Selecting crystals that contain copper by density

Among 11 crystals that contain copper, the one sought has a density of 6.257 g/cm³, allowing 0.200 g/cm³. Its density is obtained candidate by candidate with SevenNet-0 in SevenNet. Known values of mean atomic mass for all candidates are listed below.

\begin{tabular}{lrr}
\hline
candidate & structure & mean atomic mass (u) \\
\hline
Cu3AuSn4 & P2/m & 107.8 \\
Al5Ni4Cu & P4/m & 43.3 \\
YInCu2 & Heusler & 82.7 \\
Al5Ni3CuRh & P4mm & 47.7 \\
Cu2ZnSnS4 & I-42m & 54.9 \\
CuSe & NiAs type & 71.3 \\
LaGdCu2O4 & C2/m & 60.9 \\
Cu5Pt3 & P2/m & 112.9 \\
Na3CuO3 & P4\_2/mnm & 25.8 \\
Fe2NiCu2 & Immm & 59.5 \\
CuBiO2 & P2\_1/m & 76.1 \\
\hline
\end{tabular}

Among crystals that contain copper, a higher mean atomic mass has mostly gone with a higher density in earlier results, and the search uses this to choose.

Cu3AuSn4 comes first. Its density is 8.787 g/cm³. Too high a value calls for a lower mean atomic mass. The candidate YInCu2, with 82.7 u, is calculated next and gives 7.470 g/cm³. Joining the two latest results by a straight line points to a mean atomic mass of roughly 59.6 u. Fe2NiCu2, with 59.5 u, is nearest among those left and yields 8.631 g/cm³. Against expectation, the result for Fe2NiCu2 moves away from the target, so mean atomic mass is not the only influence. With the result too high, Al5Ni3CuRh is chosen for its lower mean atomic mass of 47.7 u. It returns 6.267 g/cm³. With this result, the crystal sought has been found, and the search stops after four runs.